**Finding the share of Zn replaced by Mg that gives Zn4TeS3 (Amm2) a target longitudinal speed of sound**

The aim is to find the share of Zn replaced by Mg at which Zn4TeS3 (Amm2) has a longitudinal speed of sound of 4.85 km/s to within 0.02 km/s, using PBE in VASP. We can carry out calculations at 25, 50, 75 and 100 %, and at no other settings.

Starting at 25 %, we obtain 4.80 km/s. Starting from an extreme setting gave a value below the target. That leaves only the settings on one side, and 75 % comes next, at 5.04 km/s. The target is enclosed by 25 % and 75 %. A run at 50 %, between them, yields 4.86 km/s. This is close enough to 4.85 km/s, and the search ends after three runs.